Goal: a volume per atom of 16.17 Å³, within 0.40 Å³. Candidates: 14 crystals that contain sulfur. Method: PBE+D3 in Quantum ESPRESSO, one candidate per run.

Known in advance: the mean atomic mass of each candidate. Here it is:

```
candidate    structure  mean atomic mass (u)
NaS              P-62m                 27.52
GaInS2             R3m                 62.17
CdS           wurtzite                 72.23
Zn2SeS            P3m1                 60.45
CdS        zinc blende                 72.23
SnS2            rutile                 60.94
Al4Se3S           P3m1                 47.11
SrS          rock salt                 59.84
In4Se3S           P3m1                 91.03
LiS              P-62m                 19.50
KS               P-62m                 35.58
Zn3CdS4          P-43m                 54.60
La2TeS2         I4/mmm                 93.91
MgZnCdS3          P3m1                 49.71
```

Among crystals that contain sulfur, earlier results link mean atomic mass and volume per atom: those with a higher mean atomic mass mostly have a larger volume per atom. This helps us pick.

We calculate SrS first. It gives 27.15 Å³.

This is too high. So the next crystal should have a lower mean atomic mass. We take LiS, with mean atomic mass 19.50 u. It gives 16.15 Å³.

The result is within the tolerance of the target. We have found the crystal.